Which of 14 crystals of space group P3m1 has a density of 2.91 g/cm³ within 0.20 g/cm³ is determined by TPSS calculations in VASP 6.6.1, one candidate at a time.

Each candidate's mean atomic mass is already available, as listed below.

```
candidate,mean atomic mass (u)
AlB2AsP2,30.9
Mg2HgSeS2,65.4
ZrNb2VN4,48.0
TiMoC,51.9
ZnGeN2,41.5
AgGaS2,60.4
Al3PN2,23.3
TiMoGe,72.1
Zn2HgSeS2,79.1
Zn2SeS,60.4
Al2InN3,35.1
TiMoSi,57.3
VWC,82.3
Al3AsP2,36.3
```

In crystals of space group P3m1, earlier results link a higher mean atomic mass mostly to a higher density. This trend guides which candidate comes next. The density of VWC, the first candidate, comes out as 11.78 g/cm³. Too high, so we move to a lower mean atomic mass: Al3PN2, with 23.3 u, gives 2.91 g/cm³. This is within tolerance of the target, 2.91 g/cm³, so this crystal is the one sought. The search took two runs.